The task is to find, among 10 crystals with the zinc-blende structure, a crystal with an estimated Vickers hardness of 7.4 GPa give or take 0.6 GPa. We work through the candidates one by one, using PBE in ABINIT 10.8.3. Earlier calculations give us a starting point: the bulk modulus of each candidate, shown in the table below.

| candidate | bulk modulus (GPa) |
|---|---|
| GaAs | 61.0 |
| InP | 59.2 |
| GaN | 172.6 |
| BP | 161.2 |
| AlSb | 49.3 |
| InAs | 48.5 |
| GaSb | 44.7 |
| GaP | 77.9 |
| AlP | 82.3 |
| AlN | 193.3 |

Among crystals with the zinc-blende structure, a higher bulk modulus usually goes with a higher estimated Vickers hardness, according to earlier results. This helps us decide which candidate to try next.

Starting with GaN, we find an estimated Vickers hardness of 15.3 GPa. Too high. The next candidate should have a lower bulk modulus, so we pick AlP, with 82.3 GPa, and get 7.1 GPa. This crystal matches the target of 7.4 GPa, so the search ends after two runs.